### Looking for the right effective hole mass among crystals of space group P3

Which of 10 crystals of space group P3 has an effective hole mass of 0.486 mₑ, within 0.070 mₑ? To find out, we calculate the effective hole mass with PBEsol in VASP, one candidate at a time.

Previous calculations provide a starting point: the band gap of each candidate, shown here.

| candidate | band gap (eV) |
|---|---|
| KNaTeO3 | 3.44 |
| SiGeSn2O8 | 2.67 |
| Si3GeO8 | 4.70 |
| AlGa4InN6 | 1.75 |
| Si6GeSn3C2 | 0.51 |
| ScGaIn4N6 | 0.86 |
| La6Ag2SiGeS14 | 1.82 |
| YGaIn4N6 | 0.72 |
| Zr2SiGeO8 | 4.72 |
| Al2Ga3InAsN5 | 1.32 |

Earlier results for crystals of space group P3 offer a useful guide: those with a larger band gap mostly have a larger effective hole mass as well. Our first calculation, for KNaTeO3, gives 1.827 mₑ. The value lies above the target. A crystal with a smaller band gap should help, so Al2Ga3InAsN5 (1.32 eV) is next, giving 0.687 mₑ. The linear estimate from the last two results is a band gap of about 0.95 eV. That makes ScGaIn4N6, with 0.86 eV, the nearest remaining match, and it gives 0.453 mₑ. That settles it: this crystal is the one we were after.